Question: at which pressure does the lattice parameter c of AlB3N4 (Imm2) reach 4.7030 Å, within 0.0004 Å? Calculations with PBE+D3(BJ) in VASP are used to answer it. Only the following settings can be checked: 0, 0.5, 1 and 2 GPa.

A first calculation at 2 GPa returns 4.6973 Å. Current result: too low. It is known that pressure usually shortens the lattice parameters. That points to 0.5 GPa, which gives 4.7032 Å. This lies within tolerance of the target of 4.7030 Å, and the search ends after two runs. For reference, interpolation gives about 0.551 GPa as the setting for exactly 4.7030 Å.